## The volume per atom of NiPdSi2 (Pmc2_1) as we varied the biaxial strain in the (100) plane

The question was at which biaxial strain in the (100) plane the volume per atom of NiPdSi2 (Pmc2_1) would reach 13.44 Å³, within 0.01 Å³, and we answered it with MACE-MPA-0 calculations in MACE 0.3.16. Only the settings 0, +1, +2 and +3 % are admissible for the calculations.

We started at 0 % and got 13.39 Å³.

Since stretching a crystal usually gives it more volume, and our value was too low, we went to +2 % next. It came out at 13.51 Å³.

From the last two runs, a linear estimate gave about +0.8 %. We could not run exactly there, so we took +1 % and got 13.45 Å³.

This result was close enough to the target of 13.44 Å³, and the search ended after three runs.